The question was at which pressure the minimum direct gap of B6PN5 (P-62m) reaches 0.48 eV, within 0.04 eV. I answered it with GFN1-xTB calculations in tblite 0.8.0. Keep in mind that the calculations can only be done at 0, 1.5, 3, 4.5 and 6 GPa.

I started at 0 GPa, which gave 1.11 eV. After the first result came back too high at an end of the range, the search could only go one way. 3 GPa was next in line and returned 0.62 eV. The last two runs, joined by a straight line, point to roughly 3.9 GPa. I used 4.5 GPa, the closest available, and it gave 0.46 eV. Since that falls inside the tolerance, no further runs were needed. In total it took three runs.